The task is to find which of 10 crystals of four elements has a maximum zone-centre phonon frequency without LO shift of 709.45 cm⁻¹, within 5.00 cm⁻¹. The maximum zone-centre phonon frequency without LO shift is calculated for one candidate at a time with PBE+U in the unnamed plane-wave code.

For each candidate, the bulk modulus is already known from earlier calculations:

| candidate | structure | bulk modulus (GPa) |
|---|---|---|
| Li2ZrWO6 | P4/m | 133.92 |
| Sr2ZrNbO6 | P4/mmm | 162.14 |
| Ba2TiPbO6 | P4/mmm | 129.81 |
| La2SnPbO6 | R-3 | 85.09 |
| La2TiPbO6 | R-3 | 91.94 |
| La2HfPbO6 | R-3 | 89.03 |
| La2ZrPbO6 | R-3 | 87.49 |
| GaInCu2O4 | P-3m1 | 126.49 |
| AlGaCu2O4 | P-3m1 | 153.25 |
| ScGaCu2O4 | P-3m1 | 135.02 |

Among crystals of four elements, a higher bulk modulus mostly goes with a higher maximum zone-centre phonon frequency without LO shift, according to earlier results. This guides the choice of candidates.

For La2ZrPbO6, the first candidate, the result is 617.62 cm⁻¹. Since the value is below the target, a crystal with a higher bulk modulus is chosen next. This is GaInCu2O4, at 126.49 GPa, and it gives 687.01 cm⁻¹. The last two results define a straight line that meets the target at a bulk modulus of about 139.10 GPa. The nearest remaining candidate, ScGaCu2O4 at 135.02 GPa, yields 707.04 cm⁻¹. This crystal is the one that was looked for, and the search ends after three runs.